Point defects in crystals that contain tin: finding a crystal by its change in volume per atom

Here the target is a change in volume per atom of -4.784 %, within 0.100 %. There are 11 point defects in crystals that contain tin to choose from. We work through them one at a time with PBE+D3(BJ) in VASP.

Below is the distance to the site's neighbours for each candidate. These values come from earlier calculations.

```
candidate   crystal structure                                                                defect  mean distance to neighbours (Å)
SnPb2I6                 P-3m1                                            Te-doped, cell of 36 atoms                             3.11
Sn5Se3S7                 P3m1                                                              14.3% As                             2.82
PtSnSeS3                 P3m1  Bi-doped, −0.8% biaxial strain in the (0001) plane, cell of 24 atoms                             3.06
SnSe2                  P6_3mc    In-doped, −3% biaxial strain in the (0001) plane, cell of 24 atoms                             2.73
TiSn3Se4S4               P3m1                                            Sb-doped, cell of 36 atoms                             2.72
PtSnSe3S                   Pm                                                                25% Al                             2.54
ZrSnSe2S2                P2/m                                                               12.5% P                             2.61
Sn3PbO4                  P4mm                                                              16.7% Ga                             2.14
SnO                    Pmn2_1                      6.25% F, −0.5% biaxial strain in the (010) plane                             2.38
SnS2                   P6_3mc                                            Cl-doped, cell of 24 atoms                             2.75
ZrSnSe3S                 P3m1                                            Br-doped, cell of 24 atoms                             2.82
```

Among point defects in crystals that contain tin, a larger distance to the site's neighbours mostly goes with a larger change in volume per atom. We use this to choose the next candidate.

We begin with Sb-doped TiSn3Se4S4. It gives 0.028 %. The result is above the target. We move to Sn3PbO4 with 16.7% Ga, with a smaller distance to the site's neighbours of 2.14 Å. Its result is -4.747 %. So this crystal is the one sought. We stop here.